The aim is to find the biaxial strain in the (001) plane at which Mn2Al2GaGe (P4mm) reaches a density of 5.49 g/cm³, to within 0.01 g/cm³. We use PBE calculations, run in GPAW. The settings we can compute are limited to -1.6, -0.8, 0, +0.8 and +1.6 %.

We start at 0 %, which gives 5.62 g/cm³. So far the result is too high. We know that stretching a crystal usually lowers its density, and that points the search toward +0.8 %. The run with +0.8 % gave 5.56 g/cm³. Following a straight line through the last two runs, the target falls at about +1.73 %. So the next run is at +1.6 %, the nearest available setting, giving 5.49 g/cm³. That is inside the tolerance for a target of 5.49 g/cm³, so we stop after three runs.